## Which of the crystals that contain aluminium has the required transverse speed of sound

The aim is to find, among 9 crystals that contain aluminium, one with a transverse speed of sound of 2.091 km/s to within 0.080 km/s. Each candidate was calculated in turn with MACE-MPA-0 in MACE.

From earlier calculations, the candidates have the following volumes per atom:

```
candidate     structure  volume per atom (Å³)
VMn2Al            Pm-3m                  12.3
Al2In4Sb3As3         C2                  30.4
ZnAl3In             P-1                  18.7
TaAlC2           P4/mmm                  10.7
AlGa2As3             Cc                  23.6
CrAl2B6            R-3m                   8.1
YAl2GaN4             Pm                  12.7
HfCrAlN3           I4mm                   9.9
Al3P2N             C222                  16.6
```

For crystals that contain aluminium, earlier results show that a larger volume per atom mostly goes with a lower transverse speed of sound. The choice of candidate follows this.

The first candidate is CrAl2B6, with a transverse speed of sound of 5.309 km/s.

The value is too high, so the next candidate, Al2In4Sb3As3, has a larger volume per atom (30.4 Å³). It yields 2.059 km/s.

This crystal matches the target of 2.091 km/s, and the search stops.